## A search over crystals of two elements for a target minimum direct gap

The search runs over 8 crystals of two elements. The target minimum direct gap is 3.7 eV, within 0.1 eV. One candidate at a time gets a TPSS calculation in Quantum ESPRESSO. The atoms were not relaxed in these runs. That step had been done before, with r2SCAN. One thing is known in advance: the mean atomic mass. This table gives it for each candidate.

```
candidate        mean atomic mass (u)
BP (wurtzite)                    20.9
CdF2 (P3_121)                    50.1
PtS (P4_2/mmc)                  113.6
TiO2 (P6_222)                    26.6
ZrO2 (P4_2/nmc)                  41.1
MgO (wurtzite)                   20.2
LiF (rock salt)                  13.0
WO3 (ReO3 type)                  58.0
```

Here is a rule of thumb for crystals of two elements. When the mean atomic mass is higher, the minimum direct gap is mostly smaller. Earlier results support this, and we use it to choose.

The search begins with BP. Its minimum direct gap is 3.0 eV. We fell short. So we pick LiF, which has a lower mean atomic mass of 13.0 u. The result is 9.7 eV. Use the last two results for a linear estimate. It gives a mean atomic mass near 20.1 u. The best match left is MgO, at 20.2 u, which gives 3.7 eV. That is close enough to the target. This crystal is the one, and it took three runs to find.